This search targets a band gap of 0.708 eV, within 0.100 eV, among 13 crystals of space group R-3m that contain oxygen. Each candidate is calculated separately with PBE in the unnamed code. The table lists the formation energy for every candidate, taken from previous calculations.

```
candidate    formation energy (eV/atom)
Mg3ZnSn2O8                        -2.02
RbKCd2O3                          -0.78
Mg4Zn3O7                          -2.08
Sc3Zn2GaO8                        -2.59
RbKCu2O3                          -0.76
Li2Mn3CoO8                        -1.76
La4ZrHf3O14                       -3.52
CaLi2Mn3O8                        -2.04
Mg4CdO5                           -2.31
Li4Co3RuO8                        -1.39
Li2MgMn3O8                        -2.01
Mg4Hg3O7                          -1.51
SrCaO2                            -2.81
```

Earlier results for crystals of space group R-3m that contain oxygen show that a higher formation energy mostly goes with a smaller band gap, which guides the choice of candidates. For SrCaO2, the first candidate, the band gap comes out as 3.406 eV. The value is too high. Next comes Li4Co3RuO8, with a higher formation energy of -1.39 eV/atom, giving 0.000 eV. A straight line through the last two results puts the target at a formation energy of about -1.69 eV/atom. Of the remaining candidates, Li2Mn3CoO8 comes nearest (-1.76 eV/atom) and gives 0.000 eV. Too low: the next candidate needs a lower formation energy. Mg4CdO5, at -2.31 eV/atom, yields 2.344 eV. From a straight line through the latest two points, the target corresponds to a formation energy of about -1.93 eV/atom. We calculate Li2MgMn3O8 (-2.01 eV/atom), the closest match, and obtain 0.977 eV. No remaining candidate has a formation energy in the expected range of -2.01 eV/atom to -1.76 eV/atom, a range that follows from the results and the search rule together. The search therefore stops after five runs. The closest result is 0.977 eV, for Li2MgMn3O8.